## The strain along [001] under uniaxial stress that gives TaNb3C4 (Pmmm) a chosen density

At which strain along [001] under uniaxial stress does the density of TaNb3C4 (Pmmm) come to 9.45 g/cm³, within 0.01 g/cm³? Calculations with PBEsol in Quantum ESPRESSO answer this. Only the settings -1.5, 0, +1.5 and +3 % are available for this search.

The initial setting is 0 %, and the result is 9.59 g/cm³. So far the result is too high, and stretching a crystal usually lowers its density. The next run therefore uses +1.5 % and yields 9.53 g/cm³. A straight line through the two latest results meets the target near +3.5 %. The closest available setting is +3 %, which gives 9.46 g/cm³. With this result inside the tolerance, the search concludes after three runs.